Target: a band gap of 2.12 eV for Ca2IN (R-3m), to within 0.01 eV, by varying the strain along [11-20] under uniaxial stress. Calculations were done with PBEsol in VASP. Calculations can only be run at the following settings: -3, -2, -1 and 0 %.

We started at -3 %, which gives 1.98 eV. Starting from an extreme setting gave a value below the target. That leaves only the settings on one side, and -1 % comes next, at 2.11 eV. That is within the tolerance of the target, so the search stops here.